This search goes through 14 crystals that contain iodine for a volume per atom of 40.75 Å³, within 1.00 Å³. PET-OMat-S calculations in UPET treat one candidate at a time. The table lists the known mean atomic mass for each candidate.

```
candidate            mean atomic mass (u)
K2ReI6 (Fm-3m)                      114.0
RbNaSn2I6 (P4/mmm)                  110.7
Pd8PI (P-4)                         100.9
CsGeI2Cl (Pmmm)                      99.0
Li2HgI4 (P-42m)                     103.2
Ag2IBr (P4/mmm)                     105.6
Zn2AsI (P3m1)                        83.1
MnNiPI (P3m1)                        67.9
CsGeI3 (P2_1/m)                     117.2
K2PtI6 (Fm-3m)                      115.0
Cs2SnI4Cl2 (I4/mmm)                 107.0
KCaI3 (P4/mbm)                       92.0
MgZnPI (P3m1)                        61.9
Cs3BiSbI9 (P3m1)                    133.7
```

Among crystals that contain iodine, a higher mean atomic mass has mostly gone with a larger volume per atom in earlier results. The choice follows this trend.

Cs3BiSbI9 comes first. Its volume per atom is 50.53 Å³.

That is too high, so the next candidate has a lower mean atomic mass: CsGeI3, at 117.2 u. It gives 49.10 Å³.

The result exceeds the target, so a crystal with a lower mean atomic mass follows. Li2HgI4, with 103.2 u, gives 38.52 Å³.

Linear estimate: a mean atomic mass of about 106.2 u. Nearest remaining candidate: Ag2IBr, at 105.6 u. Result: 27.05 Å³.

The result for Ag2IBr moved away from the target, against the rule of thumb. So the mean atomic mass is not all that counts. The search continues. Since the value is too low, K2PtI6 is tried next for its higher mean atomic mass of 115.0 u. It gives 41.23 Å³.

A match. Search finished after five runs.